To find the biaxial strain in the (001) plane giving SiGe5N8 (I-4) a band gap of 3.070 eV (tolerance 0.040 eV), a series of LAK calculations was run in VASP 6.6.1. The crystal structures had been relaxed with PBE before these calculations. Calculations are available only at the following settings: -3, -1.5, 0, +1.5 and +3 %.

At +3 %, the calculated value is 2.418 eV. The first run used a setting at one end of the range, and its result was too low. Only settings on one side of it remain, so +1.5 % is run next. It gives 2.671 eV. A straight line through the last two runs reaches the target at about −0.9 %. The nearest available setting is −1.5 %, which gives 3.086 eV. The result is within the tolerance, so no further runs are needed. Total: three runs.

The following table lists all runs in chronological order.

| strain (%) | band gap (eV) |
|---|---|
| 3 | 2.418 |
| 1.5 | 2.671 |
| −1.5 | 3.086 |